This section determines the strain along [001] under uniaxial stress for which the volume per atom of SiC (zinc blende) is 10.126 Å³ within 0.010 Å³. All runs use LDA in Quantum ESPRESSO 7.5. Runs are available at -2.4, -1.2, 0, +1.2 and +2.4 % and at no intermediate or further settings.

The first calculation is done at +1.2 % and gives 10.192 Å³. So far the result is too high. From physics, stretching a crystal usually gives it more volume. Accordingly, 0 % was run next, and it gave 10.133 Å³. Since this is close enough to 10.126 Å³, the search is complete.